## Locating a wanted substitution energy among gallium-doped crystals that contain silicon

Among 9 gallium-doped crystals that contain silicon, the search is for a crystal with a substitution energy of 0.713 eV, within 0.040 eV, and the candidates are taken one by one and calculated with MACE-MPA-0 using MACE 0.3.16. Earlier calculations have already provided the change in volume per atom for every candidate, and these values are collected below.

```
candidate  crystal structure                      defect  change in volume (%)
LaRhSi                 P2_13  Ga-doped, cell of 24 atoms                  0.61
MoSi3C4                   Cm  Ga-doped, cell of 32 atoms                  1.34
HfSiC2                   R3m  Ga-doped, cell of 28 atoms                  1.48
W3Si5Ge                 Imm2  Ga-doped, cell of 27 atoms                  0.62
SnGeSiC               P6_3mc  Ga-doped, cell of 32 atoms                 −0.30
SiGe2C                  P3m1  Ga-doped, cell of 36 atoms                 −0.56
SiC              zinc blende  Ga-doped, cell of 32 atoms                  1.27
Ba5Si3                P4/ncc  Ga-doped, cell of 32 atoms                  0.61
NbSiC2                P6_3mc  Ga-doped, cell of 32 atoms                  0.30
```

Earlier results for gallium-doped crystals that contain silicon show that those with a larger change in volume per atom mostly have a higher substitution energy, and this trend guides the choice of candidates.

The first crystal calculated is Ga-doped SnGeSiC, which gives 0.313 eV. The result is too low, so a candidate with a larger change in volume per atom is needed, and Ga-doped LaRhSi, at 0.61 %, gives 0.706 eV. This time the result, 0.706 eV for Ga-doped LaRhSi, meets the target, and two runs were needed in all.